At what biaxial strain in the (110) plane does the product of resistivity and mean free path of LiAg (CsCl type) reach 9.50 ×10⁻¹⁶ Ω m², within 0.02 ×10⁻¹⁶ Ω m²? We answer this with PBEsol calculations in SIESTA. Calculations can only be run at the following settings: -1, 0, +1 and +2 %.

Starting at 0 %, we obtain 9.27 ×10⁻¹⁶ Ω m². This falls short of the target. To find the direction, a second run at +1 % was needed, and it gives 9.49 ×10⁻¹⁶ Ω m². That is within the tolerance of the target, so the search stops here.